The question addressed here is which shear strain between [0001] and [1-100] brings the mean nearest-neighbour distance of ZrHfC2 (R-3m) to 2.296 Å, to within 0.001 Å, and it is answered by a series of PBEsol calculations with VASP. The setup permits computations at 0, +1.8, +3.6 and +5.4 %, and no further settings are included in the series.

The search opens with a run at +5.4 %, which gives 2.286 Å.

With the first run placed at the outermost setting and its result below the target, every remaining candidate lies on one side. The next step is +1.8 %, and it gives 2.306 Å.

The linear estimate from the last two runs places the target at roughly +3.6 %, so the next run is made at +3.6 %, the nearest setting available. It gives 2.296 Å.

This lies within the tolerance around the target of 2.296 Å, so the search ends here after three runs.